## Searching among crystals of three elements for a target density

Which of 15 crystals of three elements has a density of 7.8 g/cm³, within 0.3 g/cm³? To find out, the density was calculated for one candidate after another with PBEsol in GPAW. The table below gives the mean atomic mass of every candidate, which was known beforehand.

```
candidate          mean atomic mass (u)
NiPt2Ru (Heusler)                 137.5
Al2CuIr (P4/mmm)                   77.4
SrZn2P2 (P-3m1)                    56.1
Na6AsN (P-6m2)                     28.4
B2AsN (P3m1)                       27.6
Ti2FeS4 (spinel)                   40.0
ZrSiO4 (Cmmm)                      30.6
GaAl3N4 (P3m1)                     25.8
LaRe3Si2 (P6/mmm)                 125.6
Sn3PbS4 (Pm-3m)                    86.4
YRh2Ge2 (I4/mmm)                   88.0
Ca2Ge3Pb3 (P-4m2)                 115.0
LiScTe4 (P2_1/c)                   93.7
Si2Ge3Sn (C222_1)                  65.5
Sc2Ge2O7 (Fd-3m)                   31.6
```

The choice of candidates was guided by earlier results for crystals of three elements, in which a higher mean atomic mass is mostly accompanied by a higher density.

The first candidate is GaAl3N4, and its density comes out as 3.9 g/cm³. Since the result is too low, I moved to Si2Ge3Sn, whose mean atomic mass is higher at 65.5 u, and this gives 4.6 g/cm³. The value is below the target, so the next candidate has a higher mean atomic mass. This is LiScTe4 (93.7 u), which gives 5.6 g/cm³. The result falls short of the target, so Ca2Ge3Pb3 was chosen for its higher mean atomic mass (115.0 u). It gives 7.9 g/cm³. Since this is within the tolerance, the search ended here with the crystal that was being looked for, having needed four runs.